**Screening crystals of space group P31m that contain nitrogen for a target effective electron mass**

Target: an effective electron mass of 0.96 mₑ, within 0.02 mₑ, among 12 crystals of space group P31m that contain nitrogen. Each candidate is calculated in turn with PBEsol in VASP. Earlier calculations provide the band gaps below for the candidates.

```
candidate     band gap (eV)
YIn5N6                 0.51
Ga3B3As5N              0.99
Y3AlIn2N6              0.71
Ga6AsN5                0.99
Al6PN5                 3.15
Ga6PN5                 1.32
Sc5AlN6                0.58
AlIn2Si3C3N3           2.27
InB5N6                 4.29
B6PN5                  3.39
AlGa3In2N6             1.23
Y5AlN6                 1.59
```

In crystals of space group P31m that contain nitrogen, earlier results link a larger band gap mostly to a larger effective electron mass. This trend guides which candidate comes next.

First, Ga6PN5 is calculated: 0.15 mₑ. To raise the result, B6PN5 is chosen for its larger band gap of 3.39 eV. It gives 0.40 mₑ. Since the value falls short of the target, InB5N6 follows, with a larger band gap (4.29 eV) and a result of 0.96 mₑ. The result meets the target of 0.96 mₑ within tolerance, and the search ends with this crystal after three runs.